# Setting the band gap of AlN (wurtzite) by uniaxial strain along z

For AlN (wurtzite), the uniaxial strain along z is varied until the band gap equals 4.09 eV within 0.01 eV. Each run is a PBEsol calculation in the unnamed plane-wave code. Runs are available only at the following settings: -3, -2.4, -1.8, -1.2, -0.6 and 0 %.

At -2.4 %, the first result is 4.16 eV. Since the result exceeds the target and a single point gives no direction, a probe at -1.2 % follows. It returns 4.13 eV. From a straight line through the two latest results, the target falls at roughly +0.40 %. The closest available setting is 0 %. It yields 4.09 eV. The target of 4.09 eV is met within tolerance, and the search stops here.